### A crystal with a chosen minimum direct gap from among crystals of two elements

Which of 11 crystals of two elements has a minimum direct gap of 4.02 eV, within 0.30 eV? Calculations with HSEsol in VASP 6.6.1 answer this, one candidate at a time. All structures had first been relaxed with PBE, and the present calculations were carried out on these relaxed structures.

For guidance we have the mean atomic mass of each candidate, which is known in advance and given in the following table.

| candidate | structure | mean atomic mass (u) |
|---|---|---|
| GaN | zinc blende | 42 |
| SiO2 | rutile | 20 |
| SnO2 | Pbca | 50 |
| SiGe3 | P6_3mc | 61 |
| MoSi2 | P6_222 | 51 |
| SrC2 | C2/c | 37 |
| SrC2 | I4/mmm | 37 |
| HgF2 | fluorite | 80 |
| CaF2 | fluorite | 26 |
| In2S3 | R-3c | 65 |
| BN | zinc blende | 12 |

Earlier results for crystals of two elements show that those with a higher mean atomic mass mostly have a smaller minimum direct gap. This guides the choice among the candidates. A first calculation, for SiGe3, gives 0.69 eV. The value is below the target, and the next candidate is therefore GaN, whose mean atomic mass of 42 u is lower. Its result is 2.75 eV. Taking the last two results as lying on a straight line, one expects the target near a mean atomic mass of 30 u. We therefore calculate CaF2, whose mean atomic mass of 26 u is the closest left, and obtain 9.33 eV. To bring the result down, a crystal with a higher mean atomic mass is chosen, namely SrC2 (C2/c) at 37 u, and it yields 3.88 eV. That agrees with 4.02 eV within the tolerance, so this crystal is the one we were looking for.